I was looking for one among 10 crystals that contain selenium with a minimum direct gap of 2.55 eV, to within 0.08 eV. Each candidate was calculated in turn in GPAW using MS2. All structures had been relaxed with r2SCAN first, and the calculations here were done on those. The mean atomic mass of each candidate was already known and is listed below.

```
candidate	mean atomic mass (u)
Zn4Se3S (P3m1)	66
InTlSe2 (I4/mcm)	119
Zn5Hg3SeS7 (P3m1)	77
FeSe2 (Pnnm)	71
Mg4TeSeS2 (Cm)	46
Mg4Se3S (P3m1)	46
MgHgSe2 (P3m1)	96
VCu3SeS3 (R3m)	52
Mg3TeSeS (P3m1)	52
Cd5Hg3SeS7 (P3m1)	92
```

For crystals that contain selenium, a higher mean atomic mass had mostly gone with a smaller minimum direct gap in earlier results. I chose candidates with that in mind.

1. The first candidate was FeSe2, and its minimum direct gap came out as 1.48 eV.
2. That was too low, so I took a crystal with a lower mean atomic mass next: Mg4TeSeS2, with a mean atomic mass of 46 u. It gave 2.60 eV.

That matched the target of 2.55 eV within the tolerance, which made this crystal the answer.